The task is to find, among 9 crystals of space group Pm that contain tin, a crystal with a longitudinal speed of sound of 3.769 km/s, to within 0.100 km/s. Each candidate is calculated separately with PET-OMat-S in UPET. Previous calculations provide the volume per atom of each candidate. The table lists them.

```
candidate	volume per atom (Å³)
Sr4Ca4GeSn3	34.3
ZnAl2SnN4	12.2
CuAgPdSn	16.7
Si3Ge2SnN8	12.2
Si3Sn3N8	13.6
HfSn2N4	16.6
Ni3Sn2BiSb	19.1
CuAg5Sn2	18.7
Co3W3Si2GeSn	14.8
```

Among crystals of space group Pm that contain tin, a larger volume per atom has mostly gone with a lower longitudinal speed of sound in earlier results. The search uses this to choose candidates.

1. For CuAg5Sn2, the first candidate, the calculation gives 3.211 km/s.
2. Since the value is below the target, the next choice is HfSn2N4, whose volume per atom is smaller at 16.6 Å³. The result is 4.606 km/s.
3. A straight line through the last two results puts the target at a volume per atom of about 17.9 Å³. Of those left, CuAgPdSn comes nearest (16.7 Å³), and it gives 3.705 km/s.

This is the crystal the search was looking for.